The aim of this part was to find the strain along [100] under uniaxial stress at which the transverse strain of TaNb3Se8 (P2/m) reached -0.35 %, within 0.04 %. To answer this, calculations were run with PBEsol in GPAW. Runs were possible only at the settings -1.5, -0.75, +0.75 and +1.5 %, so the calculations were limited to these values.

A first run was made at -0.75 %. It gave 0.16 %. At this point the value was too high. From physics, a crystal that is stretched in one direction usually shrinks across it. Following this, +0.75 % was run next and gave -0.19 %.

A linear estimate from the last two runs put the target at about +1.44 %. The closest setting available was +1.5 %, and the run there gave -0.36 %. This was within the tolerance of the target, so the search ended.